The search covers 12 crystals that contain oxygen, with a target effective electron mass of 0.41 mₑ and a tolerance of 0.01 mₑ. Calculations are made with PBE in Quantum ESPRESSO, one candidate at a time. The table below lists the band gap of every candidate, as obtained in earlier calculations.

| candidate | structure | band gap (eV) |
|---|---|---|
| BaPbSO | R3m | 2.0 |
| LaSc2BiO6 | R32 | 1.9 |
| Ba3CaMg2B3O9F3 | R3 | 4.0 |
| SiCO4 | F-43m | 5.8 |
| AlPO4 | P3_221 | 5.6 |
| HfSi2O6 | C2 | 5.1 |
| Ca2MgZn2O5 | R3m | 1.5 |
| LiAlO2 | P4_12_12 | 4.7 |
| LaGa2BiO6 | R32 | 2.4 |
| HfPbSO2 | P4/mmm | 1.5 |
| Li3PO4 | Pnma | 5.9 |
| Y2O3 | R-3c | 4.5 |

Among crystals that contain oxygen, a larger band gap has mostly been found together with a larger effective electron mass in earlier calculations, and the search is guided accordingly.

The search starts with AlPO4, for which 0.52 mₑ is obtained.

Too high. A smaller band gap is chosen next, that of Ba3CaMg2B3O9F3 (4.0 eV), which yields 0.51 mₑ.

Since the value is too high, BaPbSO is calculated next for its smaller band gap of 2.0 eV. The result is 0.30 mₑ.

Too low. A larger band gap is chosen next, that of LaGa2BiO6 (2.4 eV), which yields 0.41 mₑ.

This matches 0.41 mₑ within the tolerance, so the search is concluded with this crystal.